I want the lattice parameter c of SnO2 (rutile) to come to 3.21 Å, within 0.01 Å, and I search for the share of O replaced by As that achieves this with PBEsol calculations in the unnamed code. I can only run the calculations at 0, 3.12, 6.25 and 12.5 %, so the answer must be picked from these settings.

At 12.5 %, the first result is 3.32 Å. Because the first setting was already the last one available in its direction, a value that is too high leaves me with one side to search. I pick 6.25 % and obtain 3.27 Å. Still not far enough, although the direction is right. The run at 3.12 % gives 3.24 Å. The last step went the right way but not far enough, so I go further, to 0 %. This gives 3.21 Å. That is within the tolerance, which ends the search.